We have 11 crystals that contain platinum and want one with a mean nearest-neighbour distance of 2.41 Å, allowing 0.02 Å. Calculations with PBEsol in VASP are made for one candidate at a time.

Before any calculation, we already know the mean atomic mass of each candidate, as listed below.

```json
[
  {"candidate": "TaPtIrW", "structure": "Pmm2", "mean atomic mass (u)": 188.0},
  {"candidate": "Al6NiPtRh4", "structure": "P4/mmm", "mean atomic mass (u)": 68.9},
  {"candidate": "ZrPtGe2", "structure": "Pmc2_1", "mean atomic mass (u)": 107.9},
  {"candidate": "Cu4Pt", "structure": "Immm", "mean atomic mass (u)": 89.9},
  {"candidate": "Ti2PdPtSi4", "structure": "Pm", "mean atomic mass (u)": 63.7},
  {"candidate": "AlCo2Pt", "structure": "Pmmm", "mean atomic mass (u)": 85.0},
  {"candidate": "ZrPt2GeN4", "structure": "Cm", "mean atomic mass (u)": 76.3},
  {"candidate": "AgPt", "structure": "CsCl type", "mean atomic mass (u)": 151.5},
  {"candidate": "NbPtRh2", "structure": "P4/mmm", "mean atomic mass (u)": 123.5},
  {"candidate": "Pt2BrN", "structure": "P-4m2", "mean atomic mass (u)": 121.0},
  {"candidate": "PdPtSiGe", "structure": "Cc", "mean atomic mass (u)": 100.6}
]
```

For crystals that contain platinum, earlier results suggest that mean atomic mass and mean nearest-neighbour distance mostly rise together. A candidate with a higher mean atomic mass is therefore likely to have a larger mean nearest-neighbour distance, and we choose accordingly.

The first candidate is Pt2BrN, and its mean nearest-neighbour distance comes out as 2.16 Å. This is too low, so we turn to a crystal with a higher mean atomic mass: AgPt, whose mean atomic mass is 151.5 u. It gives 2.74 Å. By a straight-line estimate, we want a mean atomic mass of about 134.1 u. The remaining candidate closest to this is NbPtRh2, at 123.5 u, and it gives 2.73 Å. With three runs completed, the search has found nothing, and it is worth seeing why it stops. The rule guiding the search, applied to the results so far, calls for a mean atomic mass between 121.0 u and 123.5 u when aiming at 2.41 Å. No untried candidate falls between those values. The closest we came was 2.16 Å, for Pt2BrN.